## Density of CaCO3 (R-3c) as a function of pressure

For CaCO3 (R-3c), we look for the pressure that gives a density of 2.848 g/cm³ within 0.010 g/cm³. The density is calculated with r2SCAN, using VASP. Runs can be done at 0, 2.5, 5 and 7.5 GPa, and at no other setting.

The first setting tried is 2.5 GPa, which gives 2.774 g/cm³. The next run uses 5 GPa and gives 2.848 g/cm³. This choice follows from two facts: the value so far is too low, and pressure raises the density. This lies within the tolerance around the target, and the search is complete after two runs.